Goal for HfRe2 (P6_3/mmc): find the share of Hf replaced by Zr that gives a formation energy of -0.416 eV/atom, to within 0.002 eV/atom. Runs are done in UPET at the PET-MAD-S 1.6 level. The available settings are 0, 25, 50, 75 and 100 %, and no others can be run.

Beginning with 0 %, the value comes out at -0.448 eV/atom.
With the first run at the end of the range and the result too low, the search can only go one way. 50 % comes next and gives -0.425 eV/atom.
The last two runs, joined by a straight line, put the target near 70 %. Next is 75 %, the nearest available, with -0.417 eV/atom.
Close enough to -0.416 eV/atom. Stopped after three runs.